Searching crystals of space group I4mm that contain tin for a chosen elastic constant C33

We search among 15 crystals of space group I4mm that contain tin for one with an elastic constant C33 of 54.0 GPa. A difference of 4.0 GPa is allowed. Each candidate is calculated in turn with PET-OMat-S in UPET 0.3.1. The table shows the mean nearest-neighbour distance for each candidate. These values come from earlier calculations.

```
candidate   mean nearest-neighbour distance (Å)
LuCo2GeSn                                2.4960
BaCuSn3                                  2.8739
InCuSn                                   2.8701
HfTiSnN3                                 2.2197
LaRhSn3                                  2.7640
GaAuSn                                   2.9004
LaNi2SiSn                                2.5316
GaCuSn                                   2.7328
GaNiSn                                   2.6168
Cu2Au2SnSb                               2.7204
GdCo2GeSn                                2.5295
SrPtSn3                                  2.8462
InSnBi                                   3.3481
NiCu2AuSn2                               2.5891
DyCo2GeSn                                2.5167
```

For crystals of space group I4mm that contain tin, earlier results link mean nearest-neighbour distance and elastic constant C33. Where the mean nearest-neighbour distance is larger, the elastic constant C33 is mostly lower. This helps us pick candidates. The first candidate is LaNi2SiSn. Its elastic constant C33 comes out as 120.7 GPa. Too high. We need a larger mean nearest-neighbour distance, so we take GaAuSn (2.9004 Å). It gives 78.9 GPa. The value is above the target. Next comes InSnBi, whose mean nearest-neighbour distance is larger at 3.3481 Å. The result is 57.4 GPa. With this crystal the search is complete.